## Ba2HfTiO6 (P4/mmm) and biaxial strain in the (110) plane: a step-by-step search for a wanted mean nearest-neighbour distance

This search asks which biaxial strain in the (110) plane gives Ba2HfTiO6 (P4/mmm) a mean nearest-neighbour distance of 2.1245 Å, with a tolerance of 0.0030 Å. The answer comes from a series of calculations with PBEsol in VASP. Only -3.6, -2.4, -1.2 and 0 % are available as settings for the runs, and any answer must be chosen from among them.

The first run is made at 0 % and gives a value of 2.1764 Å. Since the result so far is too high and since stretching a crystal usually moves its atoms apart, the sensible next step is −1.2 %. Running it gives 2.1598 Å.

The last two runs define a straight line that crosses the target at around −3.8 %. At −3.6 %, the closest setting to that, the result is 2.1236 Å. The result lies within the tolerance, which means the search is finished. Reaching 2.1245 Å took three runs.